At what biaxial strain in the (0001) plane does the maximum zone-centre phonon frequency without LO shift of GaCuO2 (P6_3/mmc) reach 707.8 cm⁻¹, within 0.7 cm⁻¹? We answer this with PBE calculations in VASP. Runs are limited to -1, 0, +1 and +2 %, and no intermediate settings are available.

At 0 %, the starting point, the result is 717.0 cm⁻¹. As the result is too high and the direction of change is not yet known, a second calculation follows at +2 %. It yields 707.9 cm⁻¹. The deviation from the target is now within the tolerance. In all, two runs were made.